The question is at which pressure the lattice parameter c of ZrHf2Cr3N6 (Amm2) reaches 12.7408 Å, within 0.0090 Å. Calculations with PBEsol in VASP answer it. Runs can be carried out at 0, 4, 8 and 12 GPa and at no other settings.

A first calculation at 0 GPa yields 12.9231 Å.

The current value is too high. From physics, pressure usually shortens the lattice parameters. The search therefore moves to 4 GPa. This run gives 12.8587 Å.

A straight line through the last two runs reaches the target at about 11.3 GPa. The nearest available setting is 12 GPa. It gives 12.7447 Å.

This is within the tolerance of the target. The search stops here.